Formation energy among crystals of three elements

Which of 16 crystals of three elements has a formation energy of -1.8509 eV/atom, within 0.0800 eV/atom? The formation energy is calculated with PBE in CP2K, one candidate at a time. Earlier calculations give the mean nearest-neighbour distance of each candidate, listed below.

| candidate | structure | mean nearest-neighbour distance (Å) |
|---|---|---|
| ZrTiS4 | P2_12_12 | 2.39 |
| BaNi2As2 | C2/m | 2.58 |
| HfNbC2 | R-3m | 2.26 |
| Ge4SeS3 | C2/m | 2.74 |
| Au2PdSn | P-6m2 | 2.77 |
| LiPt2Sn | P6_3/mmc | 2.72 |
| ZrSnO3 | cubic perovskite | 2.27 |
| ZrWTe8 | P422 | 2.89 |
| In3Pb2Se2 | R-3m | 3.13 |
| SnSiO4 | I-4 | 1.70 |
| AlB5N6 | R3 | 1.60 |
| Li3AuO | Pm-3m | 2.15 |
| CdSnO3 | Pnma | 2.15 |
| Y3AlN4 | R-3m | 2.35 |
| Rh3Pb2Se2 | R-3m | 2.61 |
| SnBi2S3 | Immm | 2.95 |

Earlier results show a trend for crystals of three elements. Those whose mean nearest-neighbour distance is larger mostly have a higher formation energy, and this guides the selection.

1. We start with CdSnO3: -1.2798 eV/atom.
2. Above target, so the search moves to SnSiO4, with a smaller mean nearest-neighbour distance (1.70 Å), and obtains -1.9066 eV/atom.

The search ends with SnSiO4, whose value of -1.9066 eV/atom is within tolerance.